This study searches for the share of P replaced by Sb that brings the volume per atom of GaInP2 (R3m) to 28.482 Å³, to within 0.500 Å³, using PBE calculations in VASP. Runs can be performed at 0, 25, 50, 75 and 100 %, and at no settings in between.

The search begins at 0 %, with a result of 23.627 Å³. The opening run sat at one end of the available settings, and the value it produced was too low. The remaining candidates all lie on one side, so 50 % comes next. Its result is 28.403 Å³. That value is close enough to the target of 28.482 Å³, and no further runs are needed.